## Which biaxial strain in the (001) plane gives the wanted volume per atom for Nb3Mo2CN4 (Amm2)

The volume per atom of Nb3Mo2CN4 (Amm2) should come to 10.62 Å³, within 0.02 Å³. I searched for the biaxial strain in the (001) plane that does this, using WC in SIESTA. We can only run it at -1.5, -0.75, 0, +0.75 and +1.5 %.

First I tried 0 %. The result was 10.52 Å³. The value so far is too low. We know that stretching a crystal usually gives it more volume. So I tried +1.5 % next. It gives 10.74 Å³.

From the last two runs, a linear estimate gives roughly +0.68 %. So I ran +0.75 %, the nearest setting. That gave 10.63 Å³. This lies within the tolerance of the target. The search took three runs.

Below is each run I described, in the same order.

| strain (%) | volume per atom (Å³) |
|---|---|
| 0 | 10.52 |
| 1.5 | 10.74 |
| 0.75 | 10.63 |